### Search over pressure for a target lattice parameter c in BaPd2P2 (P4/mmm)

At which pressure does the lattice parameter c of BaPd2P2 (P4/mmm) come to 5.64 Å, within 0.01 Å? Calculations with PBE in VASP give the answer. Results can be looked up for the settings 0, 0.5, 1 and 2 GPa, but not for any intermediate setting.

We start at 0.5 GPa, which gives 5.67 Å. Given that the value is too high and that pressure usually shortens the lattice parameters, the appropriate next setting is 1 GPa. It yields 5.64 Å. The target is reached at 1 GPa, where the value is 5.64 Å. That took two runs altogether.